Using PBE in the unnamed plane-wave code, we search for the strain along [001] under uniaxial stress at which the volume per atom of Fe2CoPt (Amm2) equals 12.863 Å³ to within 0.007 Å³. Here the choice is limited: a run can be performed at -1.5, 0, +1.5 and +3 %, and at no other setting.

Starting at 0 %, we obtain 12.763 Å³.

We know that stretching a crystal usually gives it more volume. With the current value too low, this points us toward +3 %, and the run there gives 12.862 Å³. That falls within the tolerance, so no further runs are needed, and the search is complete after two runs.